I am looking for a crystal among 9 crystals of space group P6_3mc that contain tin whose density is 9.514 g/cm³, within 0.200 g/cm³. Each candidate is calculated in turn with PBE in VASP 6.6.1.

Each candidate's mean atomic mass is already available and appears in the table below.

```
candidate  mean atomic mass (u)
Mg2Sn3O8                  40.98
SnC                       65.36
YAuSn                    134.86
LuAuSn                   163.55
MgAuSn                   113.33
SiSn3                     96.05
SiSnC2                    42.70
NbTlSn2                  133.68
SrSnSe3                   88.65
```

For crystals of space group P6_3mc that contain tin, earlier results suggest that a higher mean atomic mass mostly goes with a higher density, and the choice of candidates follows this. Starting with SrSnSe3, the density is 4.912 g/cm³. Too low, so I pick LuAuSn, whose mean atomic mass is higher at 163.55 u. Its result is 11.707 g/cm³. The last two results, on a straight line, call for a mean atomic mass near 139.38 u. YAuSn comes closest with 134.86 u and gives 9.375 g/cm³. With this, the crystal that meets the target of 9.514 g/cm³ is found, and the search ends.